### Search for a target electron affinity among sheets that contain sulfur

Among 16 sheets that contain sulfur, one with an electron affinity of 4.3 eV, to within 0.1 eV, is sought. Each candidate is calculated in turn with r2SCAN+rVV10 in VASP 6.6.1. Before these calculations, all structures had been relaxed with PBE+D3(BJ).

Earlier calculations provide the band gap of all candidates. They are listed here.

\begin{tabular}{lrr}
\hline
candidate & form & band gap (eV) \\
\hline
ZrHfS4 & 3 layers & 1.31 \\
WMoS4 & single layer & 1.92 \\
Ga2InSe2S & single layer & 2.33 \\
MoS2 & turned 180°, S over Mo & 1.33 \\
NiPS3 & 2 layers & 0.69 \\
InS & single layer & 2.36 \\
GeS2 & single layer & 1.83 \\
Hf2SeS3 & single layer & 1.16 \\
ZrSeS & 4 layers & 0.37 \\
Zr3Se2S4 & 2 layers & 0.92 \\
ZrHf4S10 & 2 layers & 1.41 \\
ZrHf2S6 & 2 layers & 1.40 \\
Bi2Se2S & parallel, Se over Se & 0.99 \\
ZrS2 & 2 layers & 1.34 \\
ZnPS3 & 2 layers & 2.68 \\
HfTiSe2S2 & single layer & 0.20 \\
\hline
\end{tabular}

Among sheets that contain sulfur, a larger band gap has mostly gone with a smaller electron affinity in earlier results. The search uses this to pick the next candidate. The search starts with NiPS3, which gives 4.9 eV. The target lies below this value, so ZrHfS4, at a larger band gap of 1.31 eV, is calculated next: 5.4 eV. Against expectation, ZrHfS4 gives a value further from the target. The band gap is not the whole story, and further candidates follow. Since the value is above the target, InS is chosen for its larger band gap of 2.36 eV. Its result is 4.4 eV. This is the crystal that was looked for, and the search ends.